The task is to find the biaxial strain in the (001) plane at which NiO (rock salt) has a strain normal to the plane of −1.184 %, within 0.200 %. The calculations are carried out with PBEsol in VASP. Calculations can only be run at the following settings: -2, -1, +1 and +2 %.

We start at −1 %, which gives 1.215 %. The current value is too high, and a crystal that is stretched in a plane usually gets thinner across it. This points towards +2 %, where the result is −2.007 %. A straight line through the last two runs reaches the target at about +1.2 %. The nearest available setting is +1 %, which gives −1.063 %. The target of −1.184 % is met within the tolerance, and the search ends here.